# Which of the crystals of space group Fddd has the wanted maximum zone-centre phonon frequency without LO shift: work so far

The question is which of 12 crystals of space group Fddd has a maximum zone-centre phonon frequency without LO shift of 288.13 cm⁻¹, within 8.00 cm⁻¹. We calculate the maximum zone-centre phonon frequency without LO shift with MACE-MPA-0 in MACE, one candidate at a time. Below are the values of volume per atom for all candidates, as obtained in earlier calculations.

\begin{tabular}{lr}
\hline
candidate & volume per atom (Å³) \\
\hline
NbSi2 & 14.77 \\
LiAuTe & 26.80 \\
RbRu2Ge2 & 22.52 \\
ZrSi2 & 16.32 \\
VSi2 & 12.56 \\
Al2Ru & 13.83 \\
TaSi2 & 14.52 \\
Rb2Pd3Te4 & 31.96 \\
LiAuS & 19.65 \\
In2Ru & 18.65 \\
NbGe2 & 16.40 \\
TiSi2 & 14.00 \\
\hline
\end{tabular}

A useful guide comes from earlier results for crystals of space group Fddd: where the volume per atom is larger, the maximum zone-centre phonon frequency without LO shift is mostly lower. We started with In2Ru, which gives 175.95 cm⁻¹. Too low. We therefore moved to a smaller volume per atom and took Al2Ru, with 13.83 Å³. It yields 376.80 cm⁻¹. A linear estimate from the two most recent results gives a volume per atom of about 15.96 Å³. The nearest remaining crystal is ZrSi2, with 16.32 Å³, and it gives 281.73 cm⁻¹. This crystal is the one we were looking for, so the search stops here.